The aim here is to find the pressure at which Al2O3 (R-3c) has a lattice parameter c of 12.8746 Å, within 0.0100 Å. The calculations use LDA in CP2K. Keep in mind that results exist only at 0, 5, 10 and 15 GPa.

A first calculation at 10 GPa comes out at 12.7087 Å. So far the result is too low. We know that pressure usually shortens the lattice parameters, so the search moves to 5 GPa. That run gives 12.7901 Å. A straight line through the last two runs reaches the target at about -0.2 GPa. The nearest available setting is 0 GPa, which gives 12.8784 Å. That is within the tolerance, so the search stops here.